**Setting the density of states near the Fermi level of Ta3W5 (Pmmm) by variation of share of W replaced by Nb**

The question addressed was at what share of W replaced by Nb the density of states near the Fermi level of Ta3W5 (Pmmm) would be 0.63 states/eV per atom, with a tolerance of 0.03 states/eV per atom. It was answered by a series of optB88-vdW calculations in SIESTA 5.4.2. The calculations were restricted to 0, 20, 60, 80 and 100 %, and no other settings were available.

Starting at 0 %, the calculation gave a value of 0.56 states/eV per atom.

Because the opening run sat at an extreme of the range and its result fell short of the target, the search continued from the one side left open. Setting 20 % was tried next and yielded 0.73 states/eV per atom. No available setting met the tolerance. The target, 0.63 states/eV per atom, fell between the results at 0 % and 20 %, and of these 0 % came nearest, giving 0.56 states/eV per atom. Linear interpolation between them suggested a setting of about 8 %.